Which of 14 crystals that contain arsenic had a minimum direct gap of 1.9 eV, within 0.1 eV? To find out, we calculated the minimum direct gap of one candidate at a time, using PBE+D4 in CP2K. The table below lists the mean atomic mass of each candidate, which was already known before the search.

```
candidate,structure,mean atomic mass (u)
Al2AsP,Cm,40.0
BAs,zinc blende,42.9
HgAs2O6,P-31m,49.6
BaCd2As2,P-3m1,102.4
AlBSbAs,P3m1,58.6
AlGa2As2P,Imm2,57.9
GaAs,zinc blende,72.3
Al2In2SbAs2P,Pmm2,73.3
Al3InSb2As2,Amm2,73.6
AlGa3As2P2,Cm,56.0
AlInSbAs,Pmm2,84.6
Al3AsP2,I-4m2,36.3
AlGa2SbAs2,I-4m2,73.0
Ga3SbAsP,Cm,72.8
```

Our choice was guided by earlier results for crystals that contain arsenic. In those, a higher mean atomic mass had mostly come with a smaller minimum direct gap.

Our first calculation was for GaAs, which gave 0.4 eV. The last value was too low, so we looked for a lower mean atomic mass. With 40.0 u, Al2AsP fit, and it gave 1.8 eV. This was the crystal we had been looking for, so the search stopped here.